For MoH3F3 (R3m), the question is which pressure gives a lattice parameter c of 4.6797 Å within 0.0090 Å. It is answered with r2SCAN+rVV10 calculations, run in VASP 6.6.1. The choice is limited to 0, 4, 8 and 12 GPa, since these are the only settings at which runs can be made.

A first run is made at 12 GPa. It gives 4.6348 Å. It is known that pressure usually shortens the lattice parameters. As the value obtained so far is too low, the search moves to 4 GPa, and the result there is 4.7347 Å.

Drawing a straight line through the two latest points puts the target at roughly 8.4 GPa. At 8 GPa, the nearest available setting, the result is 4.6792 Å. This is close enough to the target to fall within the tolerance, and the search finishes with three runs.